We run FLEUR with PBE on AgO (P4_2/mmc) and change the biaxial strain in the (001) plane until the Fermi velocity lands on 3.643 ×10⁵ m/s, within 0.010 ×10⁵ m/s. Before these calculations, we relax the crystal structures with a different method, PBEsol. The runs are limited to -1.6, -0.8, 0, +0.8 and +1.6 %, and nothing in between.

Our first try is at 0 %, and it comes out at 3.573 ×10⁵ m/s.

We're below the target, but with a single run we can't tell which direction helps. So we run at +1.6 % and get 3.696 ×10⁵ m/s.

A straight line through the last two runs hits the target at about +0.91 %. The nearest setting we can use is +0.8 %, and it gives 3.637 ×10⁵ m/s.

The run at +0.8 % gives 3.637 ×10⁵ m/s, and that meets the target.